The aim here is to find the biaxial strain in the (010) plane at which the volume per atom of TiVN2 (Pmm2) comes to 8.908 Å³, within 0.030 Å³. Each step is a GFN1-xTB calculation run in tblite. Calculations are available only at -1, 0, +1 and +2 %, so the answer has to be one of these settings.

The first run, at +1 %, gives 8.846 Å³. Because stretching a crystal usually gives it more volume and the current value is too low, the search moves to +2 %. The result there is 9.000 Å³. No available setting meets the tolerance. The neighbouring settings +1 % and +2 % bracket 8.908 Å³, yet both miss it. +1 % comes closest, with 8.846 Å³, and linear interpolation puts the target at roughly +1.4 %.